Using HSE06 in VASP, we look for the biaxial strain in the (100) plane at which SnO2 (rutile) reaches a band gap of 2.65 eV, allowing 0.02 eV either way. These calculations start from structures that had already been relaxed with r2SCAN. Runs can only be done at the following settings: -0.75, 0, +0.75 and +1.5 %.

The first result, at 0 %, is 2.79 eV. That is too high, and from one run we cannot tell which way to go, so the second run is at -0.75 %. It gives 2.89 eV. The last two runs, joined by a straight line, point to about +1.05 %. So we take +0.75 %, the closest available setting, which gives 2.71 eV. A linear estimate based on the last two runs lands at about +1.25 %. The run at the nearest setting, +1.5 %, gives 2.62 eV. This search finishes without a setting inside the tolerance. The closest result is 2.62 eV, from +1.5 %. The target of 2.65 eV falls between the results of the neighbouring settings +0.75 % and +1.5 %, and a straight-line estimate places it near +1.25 %.